The effective hole mass of 10 crystals of three elements is calculated one by one with r2SCAN+D3(BJ) in GPAW until one comes within 0.07 mₑ of 0.32 mₑ. All structures used here had first been relaxed with PBE. Values of the minimum direct gap for all candidates come from earlier calculations and are shown here.

```
candidate  structure  minimum direct gap (eV)
Ga2AsP          P3m1                      1.1
ZnGeCl6          R-3                      1.7
K2CuAs          Cmcm                      1.5
GaInP2          P3m1                      1.0
NaAsF4          R-3m                      4.2
Ga6As5P           Cm                      0.9
GaBiO3          R-3c                      2.9
Al2CS            R3m                      2.2
CsCu3S2        P-3m1                      2.1
GaAlSb2         P3m1                      0.6
```

For crystals of three elements, earlier results indicate that the minimum direct gap and the effective hole mass tend to rise together: a larger minimum direct gap mostly means a larger effective hole mass. The choice of candidates follows this.

1. For the first candidate, K2CuAs, the calculated effective hole mass is 1.77 mₑ.
2. This is too high, so a crystal with a smaller minimum direct gap is next: GaAlSb2, whose minimum direct gap is 0.6 eV. It gives 0.12 mₑ.
3. The last two results, joined by a straight line, point to a minimum direct gap of about 0.7 eV. Running Ga6As5P (0.9 eV), the nearest remaining, gives 0.12 mₑ.
4. With the value too low, a candidate with a larger minimum direct gap follows. Ga2AsP, whose minimum direct gap is 1.1 eV, gives 0.19 mₑ.

For reference, the minimum direct gap sought lies in the interval from 1.1 eV to 1.5 eV, as follows from the results so far and the rule used to choose candidates. The untried candidates all lie outside this interval. The search therefore closes without a match, and the closest computed value is 0.19 mₑ, for Ga2AsP.